Problem: determine the strain along [001] under uniaxial stress that gives BaSrZr2O6 (Imm2) a minimum direct gap of 3.550 eV ± 0.006 eV. Method: RPBE, as run in SIESTA. The structures were not relaxed with the method used here but were obtained earlier with PBE. The setting can take only the values -1.2, 0, +1.2 and +2.4 %, and each run uses one of these.

The search starts at 0 %. The result there is 3.532 eV. This is too low. One run does not show which direction to take, so a second run is made at +2.4 %, giving 3.422 eV. The value moved away from the target, so the direction is reversed. At -1.2 % the result is 3.549 eV. The target is reached within the tolerance after three runs, and the search ends here.